Our question: at what biaxial strain in the (0001) plane does the volume per atom of Ti (hcp) reach 17.81 Å³, within 0.03 Å³? We answer it with PBE calculations in GPAW. Keep in mind that we cannot pick any setting we like. Runs exist for 0, +0.8, +1.6 and +2.4 % and nothing else.

The first run is at 0 %. It gives 17.31 Å³.
Physics tells us that stretching a crystal usually gives it more volume. The value is too low, so we step to +1.6 %. The result is 17.64 Å³.
A linear estimate from the last two runs puts the target near +2.42 %. We take the closest setting we have, +2.4 %. The result is 17.81 Å³.
That meets the tolerance. No further runs are needed.